The question is at what biaxial strain in the (001) plane the volume per atom of MgZn4O5 (C2/m) equals 9.59 Å³, give or take 0.01 Å³. Each run is an r2SCAN calculation in the unnamed plane-wave code. Keep in mind that runs are restricted to -1.5, -1, -0.5 and 0 %.

At 0 %, the result is 9.64 Å³. We are too high at the moment. Since stretching a crystal usually gives it more volume, -1 % is the sensible next step. It comes out at 9.54 Å³. The linear estimate from the last two runs is about -0.50 %. The closest available setting is -0.5 %, and it gives 9.59 Å³. That is within the tolerance, so the search stops here.